One of 10 films with (010) faces is to be found whose ionisation energy is 6.3 eV, to within 0.1 eV. r2SCAN+rVV10 calculations in VASP treat one candidate at a time. The crystal structures were relaxed beforehand with PBE.

From earlier calculations, the candidates have the following band gaps:

```
candidate        crystal structure    film  band gap (eV)
SnSiO4(010)                   Cmmm   6.5 Å            2.0
B2AsN(010)                    C2/m   5.2 Å            0.4
In3SbP2(010)                  Imm2  13.1 Å            0.6
Ba2PdO3(010)                  Immm   4.1 Å            1.1
Ge2Sb2Te5(010)                  Cm  12.2 Å            0.6
LiInSe2(010)                Pna2_1   8.6 Å            2.2
GeSnS2(010)                     Cm   7.9 Å            1.2
AlIn3P4(010)                    Cm   6.2 Å            0.9
BaAg2SnSe4(010)               I222   7.7 Å            1.8
Zn4SeS3(010)                    Cm   5.9 Å            2.7
```

Earlier results for films with (010) faces show that those with a larger band gap mostly have a higher ionisation energy. This guides the choice. The first candidate is In3SbP2(010). Its ionisation energy comes out as 4.8 eV. Since the value is too low, the next candidate has a larger band gap: BaAg2SnSe4(010), with 1.8 eV. Result: 5.9 eV. By a straight line through the last two points, the target lies near a band gap of 2.2 eV. LiInSe2(010), with 2.2 eV, comes closest and gives 6.3 eV. The search is over: this is the crystal sought. Total: three runs.